Searching over strain along [001] under uniaxial stress for a target band gap in Mg2C (antifluorite)

The aim here is to find the strain along [001] under uniaxial stress that gives Mg2C (antifluorite) a band gap of 0.56 eV, within 0.01 eV. I ran the calculations with PBEsol in VASP 6.6.1. The settings are limited to -3.6, -2.4, -1.2 and 0 %, so any run has to use one of them.

I began with a run at 0 % and got 0.68 eV.

Starting from the extreme setting gave a result above the target, so there was only one direction left to go. I moved to -1.2 %, and the result was 0.62 eV.

A straight line through the last two runs reaches the target at about -2.4 %. The nearest setting available is -2.4 %, and it gave 0.56 eV.

Since this lies within the tolerance, no further runs were needed. The search took three runs in total.

The runs described above appear in the table below, earliest first.

```
strain (%)  band gap (eV)
0                    0.68
-1.2                 0.62
-2.4                 0.56
```